## Finding the pressure that gives NiCu (Cmmm) a target lattice parameter b

We want to find the pressure that brings the lattice parameter b of NiCu (Cmmm) to 4.034 Å, give or take 0.003 Å, using WC in SIESTA 5.4.2. Runs can be done at 0, 3, 6, 9 and 12 GPa, but not at any setting in between or beyond.

At 12 GPa, the first result is 4.009 Å. So far the value is too low. Since pressure usually shortens the lattice parameters, the next setting to try is 6 GPa, which gives 4.047 Å. A straight line through the last two runs reaches the target at about 8.1 GPa. The nearest available setting is 9 GPa, which gives 4.033 Å. This lies within the tolerance, and we stop here after three runs.

For reference, here are all the runs in the order they were carried out.

| pressure (GPa) | b (Å) |
|---|---|
| 12 | 4.009 |
| 6 | 4.047 |
| 9 | 4.033 |